## Pressure and the density of K3IO (Pm-3m)

At which pressure does the density of K3IO (Pm-3m) come to 3.21 g/cm³, within 0.03 g/cm³? I used PET-OMAD-S calculations in UPET 0.3.1 to find out. Calculations are possible at 0, 2, 4 and 6 GPa only, and at no other setting.

At 0 GPa, the first run gives 2.97 g/cm³.

So far the value is too low. Since pressure raises the density, I moved to 4 GPa, which gives 3.43 g/cm³.

The linear estimate from the last two runs is about 2.1 GPa. I used 2 GPa, the nearest setting available, and it gives 3.22 g/cm³.

That result lies close enough to the target of 3.21 g/cm³, and the search stops after three runs.